At which pressure does the Drude plasma energy of V (bcc) reach 8.37 eV, within 0.03 eV? I ran r2SCAN calculations in the unnamed plane-wave code to find out. The runs are limited to the following settings: 0, 4, 8, 12 and 16 GPa.

At 0 GPa the result is 8.19 eV. First run: an extreme setting, and the value is too low. There is nothing further out in that direction, so the search moves the other way. 8 GPa gives 8.55 eV. A straight line through the last two runs reaches the target at about 4.0 GPa. The nearest available setting is 4 GPa, which gives 8.37 eV. This one is inside the tolerance, and the search ends with three runs.